## Tuning the volume per atom of SiGeSn (Cm) by biaxial strain in the (100) plane

This search seeks the biaxial strain in the (100) plane for which SiGeSn (Cm) has a volume per atom of 26.09 Å³, with a tolerance of 0.02 Å³. Each run is a GFN1-xTB calculation performed in tblite. Calculations are available only at the following settings: 0, +0.8, +1.6 and +2.4 %.

The search begins at 0 %, where the result is 25.78 Å³. The result up to this point is too low. Given that stretching a crystal usually gives it more volume, the setting +0.8 % is examined next. It gives 25.94 Å³.

Drawing a straight line through the two most recent points, one expects the target at roughly +1.55 %. The run at +1.6 %, the nearest available setting, gives 26.09 Å³. This agrees with the target of 26.09 Å³ within the tolerance, and the search ends after three runs.